This memo tracks a search: for Al2SbAs (C222), what strain along [100] under uniaxial stress brings the band gap to 1.025 eV within 0.009 eV? Each run uses PBE in CP2K. We can run the calculations at -4.5, -3, -1.5 and 0 % and at no other settings.

Our first run is at 0 %. It comes out at 1.197 eV.

Run one was already at the end of the range, and the value was too high. That leaves one direction to go, so the next run used -1.5 %. Result: 1.196 eV.

We are heading the right way, just not far enough yet. At -3 % the result is 1.145 eV.

Right direction, not enough distance. The next run is further on, at -4.5 %, and gives 1.027 eV.

This one is within tolerance. -4.5 % gives 1.027 eV against a target of 1.025 eV, found in four runs.